Among 14 crystals of three elements, one with a shear modulus of 40 GPa to within 7 GPa is sought. Each candidate in turn is calculated with MACE-MPA-0 in MACE. The mean nearest-neighbour distance of every candidate is known from previous calculations and is collected in the following table.

| candidate | structure | mean nearest-neighbour distance (Å) |
|---|---|---|
| TaNb7N8 | Fmm2 | 2.22 |
| ZrTaSi2 | P4/mmm | 2.61 |
| Nb3AlCo8 | C2/m | 2.48 |
| Ge7Sn2Pb3 | P3m1 | 2.63 |
| Sc2CN | P4/mmm | 2.31 |
| TlAgSe2 | P3m1 | 2.65 |
| Co6NiRu | Pm | 2.48 |
| MgInNi2 | Heusler | 2.68 |
| TiCoMo | Ima2 | 2.48 |
| AlCoCu | P3m1 | 2.48 |
| HfTiS4 | Cmmm | 2.45 |
| Ag3Ir3Sb2 | P4mm | 2.81 |
| TaNb3C4 | Pm-3m | 2.25 |
| Ga4Co3Ir | Im-3m | 2.55 |

Earlier results for crystals of three elements show that those with a larger mean nearest-neighbour distance mostly have a lower shear modulus. This relation guides the choice among the candidates.

The search starts with TaNb3C4, which gives 189 GPa.

The result is too high. The next candidate therefore has a larger mean nearest-neighbour distance: MgInNi2, at 2.68 Å, which gives 43 GPa.

It is thus the crystal that was looked for.